### Crystals that contain oxygen: identification of a crystal with a specified density

Among 14 crystals that contain oxygen, a crystal with a density of 5.0 g/cm³, within 0.3 g/cm³, was sought. The density was calculated for one candidate at a time with PBE in the unnamed code. The following table lists the known mean atomic mass of each candidate.

| candidate | structure | mean atomic mass (u) |
|---|---|---|
| Zr2CrO3 | P6/mmm | 47 |
| HfO2 | P1 | 70 |
| Sr2TeO | P-6m2 | 80 |
| MnO2 | Pnnm | 29 |
| B2O | R-3m | 13 |
| Hf2NbO2 | C2/m | 96 |
| Ni2CuO3 | I4/mmm | 38 |
| Gd3O5 | P-3m1 | 69 |
| Bi2Te2O3 | P1 | 103 |
| ZnBe2O3 | Cmmm | 22 |
| Bi2Te2O | P-3m1 | 138 |
| La2O3 | I-4m2 | 65 |
| MgO | WC type | 20 |
| Hf2O3 | Cm | 81 |

The choice of candidates relied on earlier results for crystals that contain oxygen, in which the density is mostly higher where the mean atomic mass is higher.

Starting with Hf2NbO2, the density comes out as 9.8 g/cm³. Since the value exceeds the target, MnO2 was taken next because of its lower mean atomic mass of 29 u. The result is 5.1 g/cm³. This crystal is the one sought, and the search ends after two runs.